Finding a crystal with a set band gap among crystals that contain gallium

In this section I try to find which of 12 crystals that contain gallium has a band gap of 1.63 eV to within 0.10 eV, calculating the band gap of one candidate after another with vdW-DF-cx in SIESTA. The volume per atom of each candidate is already known from earlier calculations and is listed in the table below.

```
candidate        structure  volume per atom (Å³)
GaInO3                C2/m                  11.8
Ga6In2Te3Se5          P3m1                  28.6
GaAlAs2                 Cm                  23.6
AlGa2N3               P3m1                  11.3
GaS                   R-3m                  22.0
BaGa2H2              P-3m1                  17.1
AlGaO3                 R32                   9.3
Ga2In4Sb2AsP3           Cm                  27.6
AlGa2As2P               Cm                  22.6
GaAlSb2                 Cm                  29.7
GaS            zinc blende                  25.7
GaAlN2                  Cm                  11.1
```

The choice of candidates was guided by earlier results for crystals that contain gallium, which show that those with a larger volume per atom mostly have a smaller band gap.

The first calculation was done for GaAlN2, and the result is 2.93 eV. The value is above the target, so the search moves to a candidate with a larger volume per atom. This is BaGa2H2, whose volume per atom is 17.1 Å³, and it gives 0.00 eV. A straight line through the last two results puts the target at a volume per atom of about 13.8 Å³. Of the remaining candidates, GaInO3 comes closest with 11.8 Å³, and it gives 1.07 eV. The result is too low, which points to a smaller volume per atom. The next candidate is therefore AlGa2N3, with a volume per atom of 11.3 Å³, and it gives 2.30 eV. This brings the search to an end without a result. The computed values and the rule behind the search point to a volume per atom from 11.3 Å³ to 11.8 Å³ for the crystal we want, and the list of untried candidates contains nothing in that window. The closest we came was GaInO3, at 1.07 eV.